This report follows a search among 16 crystals of space group Cm. The target is a mean nearest-neighbour distance of 2.5611 Å within 0.0200 Å, and we calculate each candidate with PBE+D3(BJ) in VASP 6.6.1. For every candidate, the mean atomic mass is known in advance. The table lists it.

| candidate | mean atomic mass (u) |
|---|---|
| BiSb3TeSe2S3 | 95.60 |
| ZrTaSnS6 | 64.80 |
| Hf2TiSnSe4S4 | 80.64 |
| Pt3Se5S | 112.46 |
| In6TeSe3S2 | 93.13 |
| Be2BrCl3 | 34.05 |
| TaNbV2Se10 | 83.25 |
| Ta2W2TeSe7 | 117.50 |
| In3BiTe4Se2 | 122.18 |
| HfPtSe3S | 107.09 |
| Sb4Se5S | 91.40 |
| Sc2Sb2Te3Se3 | 95.31 |
| Sn3Se4S2 | 81.79 |
| W3MoS8 | 75.33 |
| P2SeS2 | 41.01 |
| ReWMoS6 | 73.15 |

Earlier results for crystals of space group Cm show that those with a higher mean atomic mass mostly have a larger mean nearest-neighbour distance, and this guides the choice.

1. For Pt3Se5S, the first candidate, we get 2.4844 Å.
2. The last value lies below the target, so the next candidate needs a higher mean atomic mass. We choose In3BiTe4Se2 (122.18 u), which gives 2.9105 Å.
3. A linear estimate from the last two results suggests a mean atomic mass of roughly 114.21 u. The closest remaining candidate is Ta2W2TeSe7, with 117.50 u, whose calculation yielded 2.5677 Å.

This crystal is the one the search looks for, so it ends here.